At what biaxial strain in its plane does the band gap of MgCl2 (single layer) reach 6.265 eV, within 0.007 eV? This is determined by calculations with WC in SIESTA 5.4.2. Runs may be made at -0.5, 0, +0.5 and +1 %. No other settings are possible.

The initial run at -0.5 % gives a value of 6.350 eV.

Since the first run was made at an extreme setting and returned a value that was too high, the search can continue in one direction only. The next run used +0.5 % and gave 6.286 eV.

By a linear estimate from the last two runs, the target lies near +0.83 %. The closest available setting, +1 %, gives 6.253 eV.

Since +0.5 % and +1 % are neighbours among the available settings and bracket the target of 6.265 eV without either meeting the tolerance, no suitable setting exists. The better of the pair is +1 %, which gives 6.253 eV. A linear fit between the two results puts the crossing at about +0.82 %.